Goal: a formation energy of −0.2769 eV/atom (within 0.0020 eV/atom) for GaInP2 (Pmc2_1), to be reached by adjusting the share of P replaced by As. All runs used PET-OMat-S in UPET 0.3.1. Settings available for the runs: 0, 25, 50, 75 and 100 %. Nothing in between could be run.

A first calculation at 0 % gave −0.3092 eV/atom.

The first run had used a setting at one end of the range, and its result was too low. Only settings on one side were left, so 25 % came next. It gave −0.2979 eV/atom.

A straight line through the last two runs reached the target at about 71 %. The nearest available setting was 75 %, which gave −0.2777 eV/atom.

This result was close enough to the target of −0.2769 eV/atom, within the tolerance, and the search was finished.